Which of 11 crystals of two elements has a basal-plane phonon-limited resistivity at 300 K of 18.6 μΩ cm, within 1.0 μΩ cm? Candidates are calculated one at a time with r2SCAN in the unnamed code. Values of the Drude plasma energy from earlier calculations are available for the candidates and are summarised below.

```
candidate,Drude plasma energy (eV)
V2Sn (I4/mmm),3.89
Nb2Ru (I4/mmm),5.60
CuPd3 (I4/mmm),5.06
NiCu3 (I4/mmm),6.25
OsB2 (P6_3/mmc),3.75
TiAl (P4/mmm),4.98
PdTe2 (CdI2 type),5.29
Cu3Pt (I4/mmm),6.57
W2P3 (P-6m2),3.07
Al5W (R32),4.39
WGe (WC type),3.59
```

Among crystals of two elements, a higher Drude plasma energy has mostly gone together with a lower basal-plane phonon-limited resistivity at 300 K in earlier results, and the choice was made accordingly.

1. Starting with W2P3, the calculated basal-plane phonon-limited resistivity at 300 K is 27.1 μΩ cm.
2. Too high a value calls for a higher Drude plasma energy. The next candidate, WGe with 3.59 eV, gives 24.0 μΩ cm.
3. From the last two results, a linear estimate gives roughly 4.50 eV for the Drude plasma energy. The candidate left that comes nearest is Al5W (4.39 eV). It gives 18.2 μΩ cm.

Since the result agrees with 18.6 μΩ cm, this crystal is the one that was looked for.